## Search for a target volume per atom among crystals of space group Cm

The aim is to find which of 14 crystals of space group Cm has a volume per atom of 26.9 Å³, within 0.8 Å³. The volume per atom is calculated with PBEsol in VASP 6.6.1, one candidate at a time.

The following table gives the known mean atomic mass of every candidate.

```
candidate      mean atomic mass (u)
Ti2FeSeS3                     46.68
KNaAg4S3                      65.53
MnCoNi2B2                     42.15
Al4AsN3                       28.11
Ga4In2AsP5                    61.53
AlGa3P2N2                     40.76
AlGa2In3As3P3                 69.05
GeSn3Te2Se2                  105.24
AlIn6As5P2                    82.32
Al2In3Sb5                    100.72
Al5Ni2Pt2Ir                   83.47
Ag2HgGeTe3Se                 118.84
Al3Ga2BN6                     26.27
Au4Pb2SbAsP2                 146.09
```

Earlier results for crystals of space group Cm show that those with a higher mean atomic mass mostly have a larger volume per atom. This guides the choice of candidates.

The calculation for Al4AsN3, the first candidate, gives 13.0 Å³.

The value falls short of the target. The next choice is Al2In3Sb5, which has a higher mean atomic mass of 100.72 u, and the calculation gives 32.4 Å³.

A straight line through the last two results places the target at a mean atomic mass of about 80.13 u. Of the remaining candidates, AlIn6As5P2 comes nearest, with 82.32 u, and it gives 26.6 Å³.

This is close enough to the target of 26.9 Å³, and the search among the crystals ends here.